This search looked for the biaxial strain in the (0001) plane at which Al3As2P (P3m1) had a minimum direct gap of 2.17 eV, within 0.01 eV. All runs used PBE+D3(BJ) in CP2K. Runs could be carried out only at 0, +0.5, +1 and +1.5 %.

We started at +1.5 %, which gave 1.96 eV. The opening run sat at one end of the range of settings, and its result was too low. That left settings on one side only, and the run at +1 % that followed gave 2.07 eV. The last two runs, joined by a straight line, pointed to about +0.55 %. The next run was therefore made at +0.5 %, the nearest available setting, and gave 2.12 eV. A straight line through the last two runs reached the target at about 0.00 %. The nearest available setting was 0 %, which gave 2.17 eV. With this result inside the tolerance, the search was complete after four runs.